# Finding a target surface energy among films with (010) faces

The task is to find which of 16 films with (010) faces has a surface energy of 0.80 J/m², within 0.07 J/m². We calculate the surface energy one candidate at a time with MACE-MPA-0+D3(BJ) in MACE.

Earlier calculations give the mean nearest-neighbour distance of each candidate, as listed below.

```
candidate	crystal structure	film	mean nearest-neighbour distance (Å)
Li2PdO2(010)	Immm	7.6 Å	1.941
Al3As2P(010)	Imm2	6.0 Å	2.380
MgZn3O4(010)	Cm	6.5 Å	1.930
GaIn2P3(010)	Imm2	12.1 Å	2.437
TaInO4(010)	P2/c	17.4 Å	1.966
Al4SbAs3(010)	Cm	6.2 Å	2.452
Al2In2PN3(010)	Cm	5.3 Å	1.973
SnSiO4(010)	Cmmm	13.0 Å	1.858
Au2O3(010)	Fdd2	12.8 Å	1.999
TaAlO4(010)	Pbcn	17.1 Å	1.860
GaIn2Sb2As(010)	Cm	4.5 Å	2.580
ScAlCu2O4(010)	C2/m	7.6 Å	1.864
SiGe2Sn3C6(010)	Cm	10.2 Å	1.970
Li2ZrO3(010)	C2/c	13.6 Å	2.041
Ta2O5(010)	Cmmm	13.1 Å	1.939
Al4CO4(010)	Cmc2_1	8.6 Å	1.784
```

Among films with (010) faces, those with a larger mean nearest-neighbour distance mostly have a lower surface energy, according to earlier results. We use this to choose the next candidate.

The search begins with Al3As2P(010). Its surface energy comes out at 0.89 J/m².

To bring the value down, we pick a crystal with a larger mean nearest-neighbour distance, GaIn2P3(010) at 2.437 Å. It gives 0.84 J/m².

GaIn2P3(010) lands at 0.84 J/m², within tolerance, and ends the search after two runs.